Using r2SCAN in the unnamed plane-wave code, I calculate the band gap of one candidate at a time, looking among 12 films with (101) faces for a value of 1.379 eV within 0.200 eV.

I start from the mean nearest-neighbour distances of the candidates, which earlier calculations provide:

| candidate | crystal structure | film | mean nearest-neighbour distance (Å) |
|---|---|---|---|
| GeO2(101) | P4_12_12 | 12.3 Å | 1.7593 |
| TiO2(101) | I4_1/amd | 14.0 Å | 1.8727 |
| CaMoO4(101) | I4_1/a | 14.2 Å | 1.8702 |
| LiCuS(101) | P4_2/mmc | 12.7 Å | 2.3261 |
| LaZnPO(101) | P4/nmm | 3.6 Å | 2.2833 |
| Zr2Rh(101) | I4/mcm | 8.4 Å | 2.6530 |
| Mg4SiGe(101) | P4/mmm | 14.5 Å | 2.7214 |
| BiVO4(101) | I4_1/a | 9.3 Å | 1.7871 |
| Zr2Fe(101) | I4/mcm | 6.3 Å | 2.4999 |
| Th2Ag(101) | I4/mcm | 4.5 Å | 3.0779 |
| TiCu(101) | P4/nmm | 8.3 Å | 2.5460 |
| Hf2Nb6Ru(101) | – | 9 Å, Hf at the surface | 2.7238 |

Among films with (101) faces, a larger mean nearest-neighbour distance has mostly gone with a smaller band gap in earlier results. This guides which candidate I try next. The search begins with Zr2Rh(101), with a band gap of 0.000 eV. Too low. I pick LaZnPO(101), with a smaller mean nearest-neighbour distance of 2.2833 Å, and get 2.116 eV. A linear estimate places the target at about 2.4121 Å in mean nearest-neighbour distance. Among the remaining crystals, LiCuS(101) (2.3261 Å) is nearest. Its result is 1.257 eV. This crystal meets the target, which ends the search after three runs.